Finding the pressure that gives MnTe (NiAs type) a target volume per atom

The question here is at which pressure the volume per atom of MnTe (NiAs type) reaches 21.49 Å³, within 0.08 Å³, and we answer it with PBEsol calculations in VASP 6.6.1. Because runs can only be done at 0, 1, 2 and 3 GPa, the question has to be settled at one of these settings.

At 1 GPa, the first calculation yields 20.96 Å³.

Our current value is too low. Physics points the way here: pressure lowers the volume per atom. Following that, we moved to 0 GPa and obtained 21.48 Å³. This lies within the tolerance of the target, so the search ends here, after two runs.